**Screening films with (11-20) faces that contain copper for a specified work function**

The question was which of 13 films with (11-20) faces that contain copper has a work function of 4.09 eV, within 0.07 eV. The work function was calculated with PBEsol in VASP 6.6.1, for one candidate at a time.

The table below gives the mean nearest-neighbour distance for each candidate, as obtained in earlier calculations.

```
candidate         crystal structure                    film  mean nearest-neighbour distance (Å)
Al3Cu2Pt(11-20)                   –  8 Å, Pt at the surface                                 2.53
CoCu(11-20)                 WC type                   9.9 Å                                 2.38
SrGaCu2(11-20)                 R-3m                   8.5 Å                                 2.57
MgCu3(11-20)                   R-3m                   6.8 Å                                 2.48
CoCuSn(11-20)              P6_3/mmc                   6.4 Å                                 2.56
NiCuTeSe(11-20)                 R3m                   7.3 Å                                 2.37
ScCu2IN2(11-20)               P-6m2                   4.8 Å                                 2.04
ZnCuTe2(11-20)                 P3m1                   6.2 Å                                 2.52
CuBi(11-20)               NiAs type                   8.7 Å                                 2.62
CrCuS2(11-20)                   R3m                   6.9 Å                                 2.23
InCuAg2(11-20)                 P3m1                   7.4 Å                                 2.64
LaCuGe(11-20)              P6_3/mmc                   4.3 Å                                 2.56
Ga2CuSiN4(11-20)              P-6m2                   6.4 Å                                 1.84
```

The candidates were chosen with the help of earlier results for films with (11-20) faces that contain copper, in which a larger mean nearest-neighbour distance mostly goes together with a smaller work function.

The first calculation was done for LaCuGe(11-20) and gave a work function of 3.49 eV.

Too low, so the search moved to a smaller mean nearest-neighbour distance, choosing NiCuTeSe(11-20) at 2.37 Å. It gave 4.77 eV.

From a straight line through the last two results, a mean nearest-neighbour distance of about 2.47 Å would be needed. MgCu3(11-20), with 2.48 Å, is the closest of those left and gave 3.89 eV.

To bring the result up, CoCu(11-20) was taken next, as its mean nearest-neighbour distance of 2.38 Å is smaller. It gave 4.50 eV.

No crystal meeting the criteria was identified in four runs. A mean nearest-neighbour distance in the range 2.38 Å to 2.48 Å is indicated by the results and by the rule used for the search, but no candidate that has not yet been tried lies in that range. The best result, 3.89 eV, was obtained for MgCu3(11-20).